Calculations with MACE-MPA-0, carried out in MACE, are used to find the share of Cu replaced by Ag at which Cu2O (Pn-3m) has a transverse speed of sound of 0.78 km/s, to within 0.02 km/s. At settings other than 0, 25, 50 and 100 %, no runs could be done.

The search begins at 25 %, where the result is 0.90 km/s. The result exceeds the target, and one run alone does not show which way the setting should change. A second run at 100 % gives 0.72 km/s. The target falls between the values obtained at 25 % and at 100 %. At 50 %, an intermediate setting, the result is 0.78 km/s. With this value the tolerance is met, and the search is complete.

The runs are summarized below in the order in which they were performed.

| share replaced (%) | transverse speed of sound (km/s) |
|---|---|
| 25 | 0.90 |
| 100 | 0.72 |
| 50 | 0.78 |